# A target minimum direct gap among crystals that contain fluorine

One candidate at a time, PBE runs in FLEUR MaX-R8.1 look for a crystal among 10 crystals that contain fluorine with a minimum direct gap of 5.13 eV, within 0.20 eV. Relaxation of the structures was done earlier with PBEsol, not with the method used here.

The table gives the known mean atomic mass for every candidate.

| candidate | mean atomic mass (u) |
|---|---|
| SrMgF4 (R-3m) | 31.3 |
| RbKBrF (Pmmm) | 55.9 |
| LiZnF3 (cubic perovskite) | 25.9 |
| ScZn2Se3F (P-6m2) | 61.7 |
| CsHgF3 (cubic perovskite) | 78.1 |
| PbHF (half-Heusler) | 75.7 |
| KMgF3 (cubic perovskite) | 24.1 |
| SrCdSbF (P4/nmm) | 85.2 |
| BaHF (half-Heusler) | 52.4 |
| CsF (rock salt) | 76.0 |

The choice is guided by earlier results for crystals that contain fluorine: a higher mean atomic mass has mostly come with a smaller minimum direct gap.

1. The search starts with CsHgF3, which gives 2.77 eV.
2. The result is too low. Next comes BaHF, whose mean atomic mass is lower (52.4 u). It gives 3.87 eV.
3. To go up, the next choice is SrMgF4, whose mean atomic mass of 31.3 u is lower. It gives 6.46 eV.

Search closed without a match. The results so far and the search rule place the wanted crystal at a mean atomic mass between 31.3 u and 52.4 u, but none of the untried candidates falls in that range. The closest result was that of BaHF, at 3.87 eV.